This search goes through 13 crystals of three elements to find a density of 1.800 g/cm³, within 0.200 g/cm³. We calculate the density with vdW-DF2 in SIESTA for one crystal at a time.

The known mean atomic mass of all candidates appears in the following table.

| candidate | structure | mean atomic mass (u) |
|---|---|---|
| TiIrO4 | I-4m2 | 50.7 |
| LiNbO3 | R3c | 29.6 |
| LaB3O6 | C2 | 26.7 |
| SrClF | P4/nmm | 47.4 |
| GaSbN2 | P3m1 | 54.9 |
| KTaO3 | cubic perovskite | 53.6 |
| H9C14I | Pnma | 12.7 |
| K5NaSe3 | P-62m | 50.6 |
| ZnSiO3 | C2/m | 28.3 |
| Ti2GeO6 | C2 | 29.4 |
| Ca2NCl | R-3m | 32.4 |
| WSiO5 | I4mm | 41.7 |
| SrZrO3 | Cm | 45.4 |

Among crystals of three elements, a higher mean atomic mass mostly goes with a higher density, as earlier results show. The search uses this to choose its candidates.

1. We begin with TiIrO4 and obtain 6.507 g/cm³.
2. A lower mean atomic mass should bring the value down, so we try H9C14I (12.7 u) and find 1.788 g/cm³.

With this result, the search has found the crystal it needs.